Question: at which pressure does the product of resistivity and mean free path of Ga (Cmce) reach 17.9 ×10⁻¹⁶ Ω m², within 0.1 ×10⁻¹⁶ Ω m²? I answer it with PBEsol calculations in the unnamed plane-wave code. Runs are possible at 0, 5, 10 and 20 GPa only, so I have to work with those points.

First run at 0 GPa: 16.6 ×10⁻¹⁶ Ω m². Result of the first run too low, and that run used the extreme setting at its end of the range. So I can only move one way. 5 GPa gives 16.7 ×10⁻¹⁶ Ω m². Still short of the target in the same direction, so next is 10 GPa. Result: 17.3 ×10⁻¹⁶ Ω m². That moved the right way but not far enough, so I go further, to 20 GPa. It gives 17.9 ×10⁻¹⁶ Ω m². The result matches the target of 17.9 ×10⁻¹⁶ Ω m² closely enough, so I end the search.